Value of strain along [010] under uniaxial stress giving a required uniaxial stress for NbWSi4 (C2/m)

At which strain along [010] under uniaxial stress does the uniaxial stress of NbWSi4 (C2/m) reach 3.9 GPa, within 0.4 GPa? Calculations with PET-OMAD-S in UPET 0.3.1 answer this. The available settings are limited to -1.5, -0.75, +0.75 and +1.5 %.

Starting at +0.75 % gives 1.9 GPa. The value so far is too low. Since more stretching needs more tensile stress, the next run uses +1.5 %, which gives 3.8 GPa. This meets the target within the tolerance. The search ends after two runs.